We're looking among 9 crystals of three elements for one with a minimum direct gap of 2.0 eV, to within 0.1 eV. We work through them one by one, using revPBE in Elk. All structures had already been relaxed with PBE+D3(BJ) before these calculations. Here's the mean atomic mass of each candidate, which we already know:

```
candidate        mean atomic mass (u)
Sc2Te2Se (R3m)                     85
ZnSnO2 (P4mm)                      54
AlBN2 (P-6m2)                      16
In2TeSe (R3m)                     109
Sb2Te2Se (R3m)                    116
Al2TeSe (R3m)                      65
MgSnO2 (P4mm)                      44
MgHgCl4 (P-4m2)                    61
MoSeS (P-6m2)                      69
```

Earlier results for crystals of three elements show that those with a higher mean atomic mass mostly have a smaller minimum direct gap. We can use that to guide the choice.

We begin with Sb2Te2Se and get a minimum direct gap of 0.2 eV.

Since the result is below the target, we pick ZnSnO2 with its lower mean atomic mass of 54 u. That gives 1.8 eV.

A straight line through the last two results puts the target at a mean atomic mass of about 46 u. The closest remaining candidate is MgSnO2, at 44 u, and it gives 2.0 eV.

That matches the target of 2.0 eV within the tolerance, so this crystal is the one we wanted.